Finding the biaxial strain in the (001) plane that gives GaN (rock salt) a target band gap

Here we search for the biaxial strain in the (001) plane that brings the band gap of GaN (rock salt) to 0.32 eV within 0.01 eV, using PW91 in FLEUR. The crystal structures were relaxed beforehand with a different method, PBE. We can only run the calculation at the following settings: -4.5, -3, -1.5 and 0 %.

The starting run at 0 % comes out at 0.35 eV. With the first run at one end of the range giving too high a value, the search can only continue toward the other end. The next step is −3 %, which yields 0.28 eV.

A straight line through the last two runs reaches the target at about −1.3 %. The nearest setting available is −1.5 %, and it gives 0.32 eV. This matches the target of 0.32 eV within the tolerance, so the search stops after three runs.

All the runs above appear in the table below, in the order in which they were performed.

```
strain (%)  band gap (eV)
0                    0.35
−3                   0.28
−1.5                 0.32
```